This search covers 12 crystals that contain bismuth. The target is an elastic constant C12 of 100 GPa, within 3 GPa. r2SCAN calculations in the unnamed code are run for one candidate at a time. The formation energy of each candidate is known from earlier calculations. The values are listed below.

```
candidate           formation energy (eV/atom)
BiVO4 (P4/nbm)                         -2.0614
NaMgBi (P4/nmm)                        -0.5295
Al2BiAs (P3m1)                         -0.2317
LiBiTe2 (R-3m)                         -0.6034
CsMgBi (P4/nmm)                        -0.6324
Al2BiAs (P-4m2)                        -0.2504
LiMgBi (P4/nmm)                        -0.4506
NaBiO3 (R3c)                           -1.2308
CuBiO2 (R-3m)                          -0.8753
Ca6SiBiN2 (Fm-3m)                      -0.9759
LiIn2BiSe2 (I-4m2)                     -0.6607
Gd4BiSbN4 (P4/mmm)                     -0.9383
```

The choice of candidates follows a trend seen in earlier results for crystals that contain bismuth. In these, a higher formation energy usually comes with a lower elastic constant C12.

Candidate one is Al2BiAs (P3m1). Its calculated elastic constant C12 is 39 GPa. The result falls short of the target. So we choose Ca6SiBiN2, whose formation energy is lower at -0.9759 eV/atom. Its result is 30 GPa. The result for Ca6SiBiN2 runs against the rule. Clearly formation energy is not the only factor. To bring the value up, we picked BiVO4, with a lower formation energy of -2.0614 eV/atom, and obtained 98 GPa. This crystal fulfils the target of 100 GPa. The search is complete.